Locating the pressure that yields a desired Fermi velocity for MoP (WC type)

At which pressure does the Fermi velocity of MoP (WC type) reach 6.49 ×10⁵ m/s, within 0.01 ×10⁵ m/s? We answer this with PBEsol calculations in VASP. Only the settings 0, 1.5, 3 and 4.5 GPa are admissible for the calculations.

The search begins at 1.5 GPa, with a result of 6.36 ×10⁵ m/s.

The value is too low. To learn which way to move, a second run at 0 GPa is made, giving 6.29 ×10⁵ m/s.

A straight line through the last two runs reaches the target at about 4.3 GPa. The nearest available setting, 4.5 GPa, gives 6.49 ×10⁵ m/s.

No further adjustment is required, as this result meets the tolerance.

The runs, in the order carried out, are collected in the following table.

| pressure (GPa) | mean Fermi velocity (×10⁵ m/s) |
|---|---|
| 1.5 | 6.36 |
| 0 | 6.29 |
| 4.5 | 6.49 |